This entry determines the share of Ga replaced by Al at which the electronic permittivity of GaN (wurtzite) reaches 6.057, within 0.070, using PBE calculations in VASP 6.6.1. Runs exist for 0, 16.7, 50, 83.3 and 100 % only.

The first run, at 83.3 %, gives 4.739.

Since one run cannot show the direction, a second is made at 16.7 % after this low value. It returns 5.670.

The direction was right but the step too small. At 0 %, further on, the result is 6.020.

The search is complete after three runs, since the result lies within the tolerance.